### ZrHfSe4 (P-4m2): steering its density with the pressure

Calculations with PBEsol in GPAW are used to find the pressure at which the density of ZrHfSe4 (P-4m2) comes to 7.100 g/cm³, within 0.010 g/cm³. The available runs cover 0, 1, 2 and 3 GPa and nothing in between.

A first run at 0 GPa returns 7.025 g/cm³.

The value so far is too low. Since pressure raises the density, the next setting to try is 2 GPa, which gives 7.179 g/cm³.

A linear estimate from the last two results points to about 1.0 GPa. We run the nearest available setting, 1 GPa, and get 7.103 g/cm³.

The value meets the target of 7.100 g/cm³ within the tolerance. The search is complete after three runs.